### The effective electron mass of crystals of three elements and the search for a specified value

Which of 10 crystals of three elements has an effective electron mass of 0.35 mₑ, to within 0.02 mₑ? To answer this, candidates are calculated one after another with RPBE in SIESTA 5.4.2. The calculations were performed on structures that had been relaxed with PBEsol beforehand. Values of the band gap from earlier calculations are listed below for all candidates.

```
candidate  structure  band gap (eV)
YNbO4           P2/c            3.4
GaCuO2      P6_3/mmc            1.1
MgSnO3           R-3            2.9
SiGe3O8         Immm            2.2
SrHfO3          Pnma            4.3
Al3InO6           Cm            3.2
Si3GeO8           C2            4.8
Li8Se3O        Pm-3m            2.5
Na2LiS3         Amm2            0.6
Ta2Zn2O7       Fd-3m            2.1
```

Since earlier results for crystals of three elements show a larger effective electron mass mostly where the band gap is larger, the candidates are chosen with this in view.

1. For YNbO4, the first candidate, the effective electron mass comes out as 2.01 mₑ.
2. The value is above the target. A smaller band gap is therefore sought, and Na2LiS3 (0.6 eV) is calculated next, giving 0.35 mₑ.

This crystal therefore meets the target of 0.35 mₑ, and the search concludes after two runs.